Adjusting strain along [100] under uniaxial stress to obtain a given mean nearest-neighbour distance for MnCoNi2 (Pmmm)

This section determines the strain along [100] under uniaxial stress at which MnCoNi2 (Pmmm) attains a mean nearest-neighbour distance of 2.4150 Å, within 0.0040 Å, using PBEsol calculations carried out in VASP 6.6.1. Calculations are available at -3.6, -2.4, -1.2 and 0 % and at no other settings.

The first run, at 0 %, gives 2.4383 Å.
The value so far is too high. Since stretching a crystal usually moves its atoms apart, the next setting is −1.2 %, which gives 2.4237 Å.
Fitting a straight line to the last two runs gives an estimate of about −1.9 % for the target. With −2.4 % as the nearest available setting, the result is 2.4022 Å.
No available setting meets the target of 2.4150 Å within the tolerance. It lies between the results for −2.4 % and −1.2 %, which are neighbours, and the nearer one is −1.2 %, giving 2.4237 Å. Joining the two results by a straight line gives about −1.7 %.

All runs described above are collected in the following table, in the order in which they were carried out.

| strain (%) | mean nearest-neighbour distance (Å) |
|---|---|
| 0 | 2.4383 |
| −1.2 | 2.4237 |
| −2.4 | 2.4022 |